We want the biaxial strain in the (001) plane that brings the band gap of MgSeO4 (Cmcm) to 3.48 eV, allowing 0.01 eV either way. Calculations with r2SCAN in VASP settle this. The geometries come from an earlier relaxation with PBE. Calculations are only available at the following settings: -1.5, 0, +1.5 and +3 %.

To begin with, we calculate at 0 % and get 3.55 eV.

The value is too high. With a single run we cannot yet tell the direction, so the next run is at +1.5 %, which gives 3.47 eV.

That is inside the tolerance for a target of 3.48 eV, so we stop after two runs.